At which share of Pb replaced by Sn does the band gap of PbF2 (fluorite) reach 4.31 eV, within 0.06 eV? Calculations with PBE in GPAW answer this. Before these calculations, the structures were relaxed with a different method, PBEsol. The calculations can be done at 0, 25, 50, 75 and 100 % only.

The first run, at 75 %, gives 3.22 eV. This value is too low. With only one run, the direction is open. A second run at 25 % gives 3.53 eV.

The last step went the right way but not far enough. So the next run is at 0 %, further on. It gives 4.34 eV. This matches the target within the tolerance, so the search ends after three runs. Interpolation between the runs puts an exact value of 4.31 eV near 0.9 %.